The goal is a transverse strain of 0.55 % for WMo3N4 (P-3m1), with a tolerance of 0.06 %. We vary the strain along [1-100] under uniaxial stress and calculate each case with PET-MAD-S 1.6 in UPET 0.3.1. The available settings are limited to -2, -1, +1 and +2 %. Other settings cannot be computed.

A first calculation at +1 % gives -0.31 %.

Here the result is too low. Since a crystal that is stretched in one direction usually shrinks across it, we can tell where to look rather than guess. The next run uses -1 %, and it yields 0.26 %.

The last two runs define a straight line. It meets the target at about -2.0 %, so we take the nearest setting, -2 %. The result is 0.53 %.

The result lies within the tolerance, so no further runs are needed.